### Biaxial strain in the (10-10) plane as a means of setting the density of SiGe9 (R3m)

We seek the biaxial strain in the (10-10) plane at which the density of SiGe9 (R3m) equals 4.787 g/cm³ to within 0.020 g/cm³. The calculations use PBE as implemented in VASP. Runs are limited to -1.5, 0, +1.5 and +3 %, and no intermediate settings are available.

The first run, at -1.5 %, gives 4.945 g/cm³. So far the value is too high. It is known that stretching a crystal usually lowers its density. The search therefore moves to +1.5 %, which gives 4.722 g/cm³. A linear estimate from the last two results places the target near +0.6 %. We therefore run at 0 %, the closest available setting, and obtain 4.830 g/cm³. None of the available settings gives a result within the tolerance of the target value. The target, 4.787 g/cm³, lies between the results for 0 % and +1.5 %, which are adjacent settings. The closest result is 4.830 g/cm³, for 0 %, and a straight line between the two results meets the target at about +0.6 %.